Calculations with r2SCAN (GPAW) are used to find the biaxial strain in the (110) plane that brings the volume per atom of Li2Se (antifluorite) to 18.342 Å³, within 0.020 Å³. Calculations are available only at the following settings: 0, +0.5, +1 and +1.5 %.

The first setting, 0 %, yields 18.064 Å³.
The result so far is too low. Given that stretching a crystal usually gives it more volume, +0.5 % is chosen next and yields 18.206 Å³.
The linear estimate is +0.98 %. The nearest setting, +1 %, is calculated next and gives 18.349 Å³.
The target of 18.342 Å³ is thus reached within tolerance after three runs.